The question is at which biaxial strain in the (001) plane the minimum direct gap of TiPtSi (half-Heusler) reaches 1.68 eV, within 0.01 eV. I answered it with PBE calculations in Quantum ESPRESSO. For this one, runs can be done at -2.4, -1.6, -0.8 and 0 % and nowhere in between.

The first run, at -2.4 %, gives 1.54 eV. Since the opening run sat at an extreme of the available settings and fell short, there is only one direction left to go. The next choice is therefore -0.8 %, which gives 1.68 eV. That is within the tolerance, so the search stops here.